## Screening crystals that contain boron for a target maximum atomic spin moment

Using PBE in GPAW 26.7.0, we calculate the maximum atomic spin moment of one candidate after another from 13 crystals that contain boron until one comes within 0.060 μB of 1.577 μB. The geometries were not relaxed with the method used here but beforehand with PBEsol.

Previous calculations provide the density of states near the Fermi level of each candidate, and the table below gathers them together.

| candidate | DOS within 0.2 eV of the Fermi level (states/eV per atom) |
|---|---|
| VMnAl2B2 (Amm2) | 0.429 |
| MnCo2NiB2 (Cm) | 0.997 |
| FePt3B4 (Cm) | 0.310 |
| FeNiB2 (Amm2) | 0.427 |
| FeB (Pnma) | 0.772 |
| CoNiB (Fmmm) | 0.804 |
| FeCoB (Ima2) | 0.711 |
| Mn3CoB4 (Pm) | 0.544 |
| FeB (Cmcm) | 0.781 |
| FeNiB (Fmmm) | 0.829 |
| VFeB8 (P2/m) | 0.257 |
| Fe3CoB4 (Pm) | 0.691 |
| FeCoNi2B2 (Fmm2) | 0.928 |

For crystals that contain boron, previous results indicate that the maximum atomic spin moment is mostly larger where the density of states near the Fermi level is higher. The search makes use of this when choosing the next crystal.

The search begins with VFeB8, for which the calculation gives 0.260 μB. As the result lies below the target, the next choice is FeNiB, with a higher density of states near the Fermi level of 0.829 states/eV per atom. It gives 1.603 μB. That matches the target, 1.577 μB, and the search ends here.